The question here is which biaxial strain in the (100) plane brings the mean nearest-neighbour distance of TaNbMo2P4 (Imm2) to 2.4929 Å within 0.0020 Å, and we address it with PBE in VASP. Only the settings -1.6, -0.8, 0, +0.8 and +1.6 % were available for the calculations, and any answer must be drawn from them.

At 0 %, the initial run gives 2.4853 Å. The value so far was too low. Because stretching a crystal usually moves its atoms apart, the next run used +1.6 %, which gave 2.5000 Å. The straight line through the two latest points crosses the target at about +0.83 %, and the nearest available setting, +0.8 %, yields 2.4928 Å. The result falls within the tolerance, which ends the search after three runs.